Which of 10 crystals that contain arsenic has a Debye temperature of 220 K, to within 30 K? Calculations with PBEsol in Quantum ESPRESSO, one candidate at a time, answer this. Earlier calculations give the following volumes per atom for the candidates.

| candidate | structure | volume per atom (Å³) |
|---|---|---|
| Al4As3P | Amm2 | 22.252 |
| PtAs2 | Pa-3 | 17.817 |
| B3AsN2 | I-4m2 | 8.094 |
| LiHgAs3O6 | R3 | 19.005 |
| Al2BAs2P | I-4m2 | 18.803 |
| Ga3AsP2O12 | C2 | 13.178 |
| Sr3AsBr3 | Pm-3m | 33.688 |
| B3AsP2 | Pmm2 | 12.216 |
| In2BAsP2 | I-4m2 | 20.801 |
| Al4As3P | Pmm2 | 22.250 |

Earlier results for crystals that contain arsenic show that those with a larger volume per atom mostly have a lower Debye temperature, which guides the choice. The first candidate is B3AsP2, and its Debye temperature comes out as 887 K. Too high, then, so we look for a larger volume per atom and pick Al4As3P (Amm2) (22.252 Å³). The result is 410 K. Since the value is too high, a crystal with a larger volume per atom comes next. That is Sr3AsBr3, at 33.688 Å³, and it yields 228 K. That makes this the crystal we were after, and the search is complete.